This experiment searches 10 films that contain selenium for a surface energy of 0.780 J/m², with a tolerance of 0.010 J/m². The surface energy of each candidate is obtained separately with Stillinger-Weber in LAMMPS. Values of mean nearest-neighbour distance from earlier calculations are given for all candidates in the table below.

```
candidate          crystal structure    film  mean nearest-neighbour distance (Å)
ZnCdTeSe(11-20)                  R3m  10.9 Å                                 2.55
Cd3Hg2SeS4(11-20)                R3m   8.5 Å                                 2.54
Zn3SeS2(010)                    Imm2  11.6 Å                                 2.37
Cd3SeS2(11-20)                  P3m1   8.5 Å                                 2.54
Zn3Hg2Se5(100)                  Imm2   8.2 Å                                 2.49
Cd3Te2Se(010)                   Imm2   6.9 Å                                 2.69
Zn5Se4S(11-20)                   R3m   8.0 Å                                 2.42
CdSe(11-20)                 wurtzite  10.8 Å                                 2.62
HgSe(110)                zinc blende   8.8 Å                                 2.63
ZnCdSe2(11-20)                  P3m1   6.2 Å                                 2.49
```

The choice is guided by earlier results for films that contain selenium: in most of them, a larger mean nearest-neighbour distance is accompanied by a lower surface energy.

1. Cd3Te2Se(010) is calculated first, giving a surface energy of 0.613 J/m².
2. This is too low, so a crystal with a smaller mean nearest-neighbour distance is taken next: CdSe(11-20), with 2.62 Å. It gives 0.781 J/m².

That identifies the crystal in question, and the search stops here.